We want to find the biaxial strain in the (001) plane at which the mean nearest-neighbour distance of LaTi2AgO6 (P4/mmm) reaches 2.0917 Å, within 0.0010 Å. We answer this with calculations using PBEsol+U in SIESTA. Only the following settings are possible for the runs: 0, +1.2, +2.4 and +3.6 %.

We start at +1.2 %. The result is 2.0999 Å.

The value so far is too high. We know that stretching a crystal usually moves its atoms apart. So the next run used 0 %. It gave 2.0923 Å.

This is within the tolerance of the target, so the search ends.